We ask what biaxial strain in the (100) plane brings the in-plane stress of Ta3VO10 (Pm) to -6.550 GPa, allowing a deviation of 0.600 GPa. The answer is sought through calculations with PBEsol in the unnamed code. At our disposal are runs at the settings -1.5, -0.75, +0.75 and +1.5 % and at no others, and it is within this set that the answer has to be found.

We begin at +1.5 %, where the calculation gives 6.392 GPa.

It is known that more stretching needs more tensile stress. With the current value too high, this fixes the side on which the search must continue, and the run with +0.75 % returned 3.241 GPa.

Drawing a straight line through the last two points, one expects the target near -1.58 %. The run at -1.5 %, the nearest setting to this, yields -6.501 GPa.

The result falls within the tolerance of the target, and the search is complete after three runs.